At what strain along [1-100] under uniaxial stress does the minimum direct gap of SiGe3O8 (R-3) reach 1.344 eV, to within 0.007 eV? We answer this with calculations using PBE+D3 in CP2K. The calculations were done on structures relaxed beforehand with a separate method, PBEsol. We are restricted to the settings -1.6, -0.8, 0, +0.8 and +1.6 %, and no other runs can be performed.

Our first run is made at 0 %, and it gives 1.476 eV. This is too high, and a single run does not tell us which way to go, so we make a second run at -0.8 %. It gives 1.480 eV. That step made things worse, so the next setting, +0.8 %, lies on the other side. It gives 1.409 eV. From a linear estimate through the last two runs, the target should lie near +2.26 %. The closest setting on offer is +1.6 %, which gives 1.341 eV. The result lies within the tolerance, and the search for 1.344 eV is complete after four runs.

For reference, every run from this exercise is collected in the following table in the order it was carried out.

```
strain (%)  minimum direct gap (eV)
0                             1.476
-0.8                          1.480
0.8                           1.409
1.6                           1.341
```